Among 16 crystals of three elements, we look for a density of 15.359 g/cm³ within 0.300 g/cm³, calculating one candidate after another with PET-OMat-S in UPET. The mean atomic masses of the candidates, known in advance, are:

```
candidate,mean atomic mass (u)
BaNi2As2 (C2/m),80.91
AuSbO2 (R-3m),87.68
Fe2SiSn (P-6m2),64.62
CdCo3N (Pm-3m),60.64
Al5GaN6 (P3m1),24.06
NaRu3Si2 (P6/mmm),63.73
AlNi6Bi (Pmm2),73.52
Nb2NiPt (P2/m),109.90
Al7InN8 (P4/mmm),25.98
TaNb2Si6 (C222),59.47
RbOs2S6 (Fd-3m),73.14
ZrTaSi2 (Pmmm),82.09
LaCeOs4 (F-43m),173.33
Co4Ni5Mo3 (P4/mmm),68.09
Rb2MnS2 (Ibam),58.00
RbTaO3 (cubic perovskite),62.88
```

Earlier results for crystals of three elements show that those with a higher mean atomic mass mostly have a higher density. This guides the choice of candidates. The first result, for Rb2MnS2, is 3.163 g/cm³. This is too low, so the next candidate has a higher mean atomic mass: LaCeOs4, with 173.33 u. It gives 15.153 g/cm³. This is within the tolerance, so this crystal is the one sought.